The task is to find, among 12 crystals of space group Cm that contain phosphorus, one whose minimum direct gap is 3.068 eV within 0.070 eV. The minimum direct gap comes from GLLB-SC calculations in GPAW 26.7.0, run for one candidate at a time. These runs start from structures that had already been relaxed with r2SCAN.

Here is the mean atomic mass for all candidates, which was known beforehand.

| candidate | mean atomic mass (u) |
|---|---|
| Al5GaP6 | 32.5 |
| AlGa3As2P2 | 56.0 |
| Ga6As5P | 68.7 |
| B2AsP | 31.9 |
| GaIn3P4 | 67.3 |
| Al4AsP3 | 34.5 |
| AlIn3P4 | 61.9 |
| AlGa2P3 | 43.2 |
| AlGa3As3P | 61.5 |
| Al3GaIn2As3P3 | 58.2 |
| Ga4P3F3 | 42.9 |
| Li2AsPS6 | 31.2 |

In earlier results for crystals of space group Cm that contain phosphorus, the mean atomic mass and the minimum direct gap mostly move in opposite directions. A higher mean atomic mass therefore points to a smaller minimum direct gap, and that guides the choice.

1. The search begins with Ga6As5P, which gives 1.282 eV.
2. The last result lies below the target. Going to a lower mean atomic mass, the choice is Li2AsPS6 with 31.2 u, giving 3.089 eV.

The value is acceptably close to 3.068 eV, which makes this crystal the answer.